The aim is a crystal among 12 crystals that contain cadmium whose minimum direct gap is 1.380 eV, within 0.080 eV. The minimum direct gap is obtained with PBEsol in GPAW 26.7.0 for one candidate after another.

For each candidate, the formation energy is known from earlier calculations:

| candidate | formation energy (eV/atom) |
|---|---|
| ZnCd3SeS3 (P3m1) | −0.6272 |
| MgZnCd2Se4 (Cm) | −0.7373 |
| BeCd2TeSe2 (P3m1) | −0.4964 |
| CdCl2 (Pbcn) | −1.1150 |
| Cd3HgS4 (P-4m2) | −0.5345 |
| CdSe2 (Pa-3) | −0.3214 |
| Nb2Cd2O7 (Fd-3m) | −2.1644 |
| Na4ZnCdS4 (I222) | −0.9447 |
| ZnCdW2O8 (P2) | −1.9322 |
| Zn2CdTe3 (C222) | −0.2782 |
| CdPtCl6 (R-3) | −0.7077 |
| MgCdTe2 (R3m) | −0.5981 |

Earlier data on crystals that contain cadmium show that the minimum direct gap is mostly smaller where the formation energy is higher. This holds for crystals that contain cadmium and directs the search.

The search starts with Nb2Cd2O7, which gives 2.358 eV. This is too high, so a crystal with a higher formation energy is next: CdCl2, at −1.1150 eV/atom. It gives 2.485 eV. Against expectation, CdCl2 gives a value further from the target. The formation energy is not the whole story, and further candidates follow. Since the value is above the target, Zn2CdTe3 is chosen for its higher formation energy of −0.2782 eV/atom. Its result is 0.384 eV. By a straight line through the two latest results, the target lies near a formation energy of −0.6749 eV/atom. The nearest remaining candidate is CdPtCl6, with −0.7077 eV/atom, which gives 1.409 eV. This crystal satisfies the target, and no further candidates are needed.